**Adjusting strain along [110] under uniaxial stress to reach a chosen uniaxial stress in BeO (P4_2/mnm)**

Using VASP with MS0, the search determines the strain along [110] under uniaxial stress at which the uniaxial stress of BeO (P4_2/mnm) equals −7.8 GPa, within a tolerance of 0.7 GPa. Runs are possible only at the following settings: -2, -1, +1 and +2 %.

Starting at −1 %, the workflow obtains −3.7 GPa. It is known that more stretching needs more tensile stress. With the value so far too high, the workflow continues on the side this indicates and calculates −2 %, which yields −7.4 GPa. The value is close enough to the target, and the workflow ends the search at this point.